Adjustment of share of Ba replaced by Sr to reach a target lattice parameter a in BaSi2 (P4_332)

For BaSi2 (P4_332), the share of Ba replaced by Sr is sought at which the lattice parameter a equals 6.58 Å within a tolerance of 0.01 Å. The lattice parameter a is calculated with PET-MAD-S 1.6 using UPET. Calculations are available only at 0, 25, 50, 75 and 100 %.

The first run, at 50 %, gives 6.63 Å. Since the result exceeds the target and the direction of the dependence is not yet known, a further run follows at 0 %. The result there is 6.72 Å.

On a linear estimate from the last two points, the target would be met at about 78 %. A run at 75 %, the nearest setting available, gives 6.58 Å. With this result inside the tolerance, the search is complete after three runs.